The aim is to find the biaxial strain in the (0001) plane at which InCuTe2 (R3m) has a density of 5.981 g/cm³, to within 0.010 g/cm³. Calculations use PBEsol in CP2K. Only the settings -1.6, -0.8, 0, +0.8 and +1.6 % can be computed, and the search is restricted to them.

A first run at 0 % yields 5.918 g/cm³. So far the result is too low. It is known that stretching a crystal usually lowers its density. This points to −1.6 % as the next setting, which yields 6.044 g/cm³. A linear estimate from the last two runs puts the target near −0.80 %. We run at −0.8 %, the closest available setting, and obtain 5.979 g/cm³. The result is close enough to 5.981 g/cm³, and no further runs are needed.